We want to find the share of In replaced by Al at which InN (wurtzite) has a Poisson's ratio of 0.2985, give or take 0.0020. To do so, we run calculations with MACE-MPA-0 in MACE 0.3.16. The calculations can only be carried out at a fixed set of settings, namely 0, 16.7, 66.7, 83.3 and 100 %.

A first calculation at 16.7 % yields 0.2947. Since the result lies below the target and one run says nothing about the trend, a second run follows at 66.7 %. The result is 0.2723.

Moving in that direction did not help, so we try 0 % on the opposite side and obtain 0.2997. That result lies within the tolerance, and the search ends here, after three runs.